## A set formation energy sought among crystals that contain arsenic

Task: find which of 11 crystals that contain arsenic had a formation energy of -2.685 eV/atom, within 0.100 eV/atom. The formation energy was calculated with SevenNet-0+D3(BJ) in SevenNet, one candidate at a time. Earlier calculations had given the mean nearest-neighbour distance for every candidate. These values are listed below.

```
candidate,mean nearest-neighbour distance (Å)
Ba2TaAsO6 (Fm-3m),2.2091
Al2Ga2Sb3As (Cm),2.5634
AlGa3Sb2As2 (P3m1),2.5017
AuBiAsBr (R3m),2.6075
Bi3AsO7 (P-1),2.0107
Al4SbAs3 (Cm),2.4682
Sc2AsPO8 (I-4m2),1.7163
AlGa3In2As6 (P3m1),2.4854
Al2InAs2P (Cm),2.4245
GaIn4Sb3As2 (Cm),2.6591
SrInAs (P3m1),2.9054
```

Among crystals that contain arsenic, a larger mean nearest-neighbour distance had mostly gone with a higher formation energy in earlier results. The search was steered by this.

The search began with Al2Ga2Sb3As. Result: -0.154 eV/atom.

The last result was above the target. Next was Sc2AsPO8, chosen for its smaller mean nearest-neighbour distance of 1.7163 Å, and it gave -2.671 eV/atom.

Its result lay within the tolerance, so this was the crystal looked for. The search ended after two runs.